Which of these 13 crystals of space group R-3 has a band gap of 1.092 eV, within 0.200 eV? The band gap is calculated for one candidate at a time with PBEsol in Quantum ESPRESSO 7.5. The crystal structures were relaxed beforehand with PBE.

The mean atomic mass of every candidate is already known and listed below.

| candidate | mean atomic mass (u) |
|---|---|
| Fe5CuSe6 | 68.05 |
| MgSnB2O6 | 26.06 |
| AlGaF6 | 26.34 |
| La2ZnNiS6 | 59.43 |
| ZnSnO3 | 46.42 |
| ScGaIn2O6 | 44.03 |
| Al2O3 | 20.39 |
| MgRuO3 | 34.67 |
| SiSn3O8 | 42.68 |
| Na2MgC2O6 | 17.30 |
| Li2IrReO6 | 48.83 |
| Li2TaNbO6 | 38.37 |
| CaSnB2O6 | 27.64 |

In earlier results for crystals of space group R-3, the band gap was mostly smaller where the mean atomic mass was higher. This helps decide which candidate to try.

Candidate one is Na2MgC2O6, which gives 4.398 eV.

That is too high, so next is a crystal with a higher mean atomic mass. This is SiSn3O8, at 42.68 u, and it gives 0.925 eV.

This is the one. No further candidates are needed.